Target: a minimum direct gap of 2.615 eV for ZrS2 (R-3m), within 0.006 eV. The setting varied is biaxial strain in the (0001) plane, and the minimum direct gap is calculated with RS-DDH using VASP. The crystal structures had been relaxed with r2SCAN+D3(BJ) before these calculations. Runs are available only at -1, -0.5, 0, +0.5 and +1 %.

Starting at 0 % yields 2.669 eV. Since the value is too high and the direction is not yet known, a second run was made at -0.5 %. It gives 2.701 eV. From the last two points, a linear estimate places the target at about +0.84 %. The run at +1 %, the closest setting, returns 2.614 eV. Since this is within tolerance, the search ends after three runs.